# Tuning the volume per atom of Ti2SnPbO6 (P4/mmm) by pressure

For Ti2SnPbO6 (P4/mmm), the pressure that gives a volume per atom of 12.23 Å³, within 0.03 Å³, is sought with PBE calculations in SIESTA. Runs can be made at 0, 3, 6 and 9 GPa and at no other settings.

At 0 GPa, the result is 12.44 Å³. Because pressure lowers the volume per atom, a value that is too high points to 3 GPa. That setting gives 12.24 Å³. This is within tolerance. Result: 12.24 Å³ at 3 GPa, after two runs.